The runs below search for the strain along [111] under uniaxial stress that gives Hg4Te3Se (P-43m) a mean nearest-neighbour distance of 2.7888 Å, allowing 0.0010 Å either way. They were done with PBE in GPAW 26.7.0. Calculations exist at -3.6, -2.4, -1.2 and 0 %. Settings in between were not run.

The first run, at -3.6 %, gives 2.7736 Å. So far the value is too low. It is known that stretching a crystal usually moves its atoms apart. This points to -1.2 % as the next setting, and the run there gives 2.7892 Å. This meets the target of 2.7888 Å within the tolerance. The search took two runs in total.